Here we search among 11 films that contain mercury for one with a band gap of 1.2 eV, within 0.1 eV. Each candidate is calculated in turn with PBEsol in VASP. For each candidate, the mean nearest-neighbour distance is available from previous calculations and is listed below.

| candidate | crystal structure | film | mean nearest-neighbour distance (Å) |
|---|---|---|---|
| Cd5HgTe3Se3(010) | Cm | 20.0 Å | 2.6644 |
| KHg2(110) | – | 9 Å, Hg at the surface | 3.1511 |
| ZnHgSe2(11-20) | P3m1 | 6.2 Å | 2.4537 |
| LaHg2(11-20) | P6/mmm | 10.0 Å | 3.0400 |
| Mg2Cd2HgS5(11-20) | R3m | 4.1 Å | 2.4080 |
| Cd2HgSeS2(11-20) | P3m1 | 4.2 Å | 2.4773 |
| LiZn2HgP2(110) | – | 8 Å, Hg at the surface | 2.4666 |
| CdHgS2(10-10) | P6_3mc | 7.2 Å | 2.4440 |
| Hg5Se2S3(110) | – | 10 Å, Se at the surface | 2.5259 |
| LiCu2Hg(0001) | – | 7 Å, Cu at the surface | 2.5309 |
| BaHg(110) | CsCl type | 17.3 Å | 3.4569 |

To choose the next candidate, we rely on a trend seen in earlier results for films that contain mercury: a larger mean nearest-neighbour distance mostly comes with a smaller band gap.

1. Our first choice is Hg5Se2S3(110). Its band gap is 0.4 eV.
2. The result is below the target, so we pick a crystal with a smaller mean nearest-neighbour distance. CdHgS2(10-10), at 2.4440 Å, gives 0.8 eV.
3. Too low, so we move to a smaller mean nearest-neighbour distance and try Mg2Cd2HgS5(11-20) (2.4080 Å). Its result is 2.2 eV.

After three runs, the search stops without finding the crystal. The rule behind the search places its mean nearest-neighbour distance between 2.4080 Å and 2.4440 Å, and no candidate left untried has a value there. The nearest we came was CdHgS2(10-10), with 0.8 eV.